## A worked example: pressure and the lattice parameter c of Hf3Pt (P6_3/mmc)

Our question: at what pressure does the lattice parameter c of Hf3Pt (P6_3/mmc) reach 5.060 Å, within 0.020 Å? We answer it with SevenNet-0 calculations in SevenNet. The available settings are 0, 2.5, 5 and 10 GPa. No values in between can be computed here.

We begin with a run at 0 GPa. It returns 5.275 Å. So far the value is too high. Since pressure usually shortens the lattice parameters, the search moves to 5 GPa. That run gives 5.067 Å. That is within the tolerance, so the search ends.